Which of 14 crystals of space group Cm has a band gap of 3.84 eV, within 0.20 eV? The band gap is calculated for one candidate at a time with PW91 in GPAW 26.7.0. Before these calculations, the structures were relaxed with PBEsol. For each candidate the mean atomic mass is known beforehand:

| candidate | mean atomic mass (u) |
|---|---|
| Si10GeC | 30.46 |
| In2SiGeO7 | 40.21 |
| CoCu | 61.24 |
| Al5Sb2As3 | 60.32 |
| ZnCd3HgS5 | 76.35 |
| TaNbMo3 | 112.34 |
| Al2SiGeO7 | 24.24 |
| GaIn4Sb3P2 | 95.62 |
| HfVO4 | 48.90 |
| Y3AlO6 | 38.97 |
| Ga2In4As5P | 83.69 |
| Ga2SiGeO7 | 32.01 |
| GaInAsP | 72.61 |
| Sc3AlO6 | 25.78 |

In earlier results for crystals of space group Cm, those with a higher mean atomic mass mostly showed a smaller band gap. Candidates are chosen with this in mind.

1. Calculation begins with GaIn4Sb3P2, whose band gap is 0.00 eV.
2. Too low, so the search turns to a lower mean atomic mass, choosing Ga2SiGeO7 (32.01 u), which gives 3.12 eV.
3. Since the value is too low, Al2SiGeO7 follows, with its lower mean atomic mass of 24.24 u. The result is 3.75 eV.

This crystal is therefore the one sought, and the search ends.